Target: an electron affinity of 4.463 eV for InS (single layer), with a tolerance of 0.009 eV. We vary the strain along a shortest lattice vector under uniaxial stress and calculate each case with PBEsol in VASP. The settings we can actually compute are -2.4, -1.2, 0, +1.2 and +2.4 %, and no others.

Starting from -1.2 %, we obtain 4.444 eV. The value falls short, but one run gives no direction. At -2.4 % we get 4.407 eV.

That made it worse. Going the other way, to 0 %, gives 4.487 eV. The target 4.463 eV falls between the results for -1.2 % and 0 %, which sit next to each other in the list of settings. Both miss the tolerance. The best we can do is -1.2 %, with 4.444 eV. Interpolating linearly, the target would be hit at about -0.7 %.

Here are all of those runs together, in the order we ran them.

```
strain (%)  electron affinity (eV)
-1.2                         4.444
-2.4                         4.407
0                            4.487
```